### On the biaxial strain in the (111) plane at which SiC2N4 (Pn-3m) attains a prescribed band gap

For SiC2N4 (Pn-3m), the aim is a band gap of 4.18 eV, within 0.01 eV, and the quantity to be varied is the biaxial strain in the (111) plane. The calculations were carried out at the LDA level in GPAW. All structures had been relaxed beforehand at the HSE06 level. Calculations are, however, available only at 0, +1.2, +2.4 and +3.6 %, so the answer must be drawn from these settings alone.

Starting at 0 %, one obtains 4.22 eV. +2.4 % is taken next, because the first run, made at the outermost setting, returned a value that was too high and so left only one direction open. The value at +2.4 % is 4.18 eV. This agrees with the target of 4.18 eV to within the tolerance, and the search ends after two runs.